We seek the strain along [100] under uniaxial stress at which Sc3Al2N5 (C2/m) has a minimum direct gap of 1.48 eV, within 0.01 eV. The answer comes from AM05 calculations in SIESTA 5.4.2. All structures were first relaxed with PBEsol. The calculations here used those structures. We can compute results at -0.75, 0, +0.75 and +1.5 %, and at no other setting.

At 0 %, the first run yields 1.43 eV. The value is too low. A single run gives no direction, so we try +1.5 %. The result is 1.34 eV. Drawing a straight line through the last two results gives about -0.83 %. The run at -0.75 %, the nearest setting, yields 1.48 eV. This is within the tolerance, and the search ends.

The table below lists all runs in the order they were made.

```
strain (%)  minimum direct gap (eV)
0                              1.43
1.5                            1.34
-0.75                          1.48
```